## Tuning the band gap of InS (single layer) by biaxial strain in its plane

For InS (single layer), we look for the biaxial strain in its plane that gives a band gap of 1.97 eV within 0.02 eV, using revTPSS calculations in VASP 6.6.1. Runs are possible only at 0, +0.8, +1.6 and +2.4 %, and the search therefore stays within this set.

We start at 0 % and obtain 2.11 eV. With the first setting at the edge of the range and its value too high, the search has only one direction to go. It proceeds to +1.6 %, which gives 1.84 eV. From a linear estimate through the last two points, the target lies at about +0.83 %. At the nearest setting, +0.8 %, we find 1.98 eV. The value falls within the tolerance. We stop the search.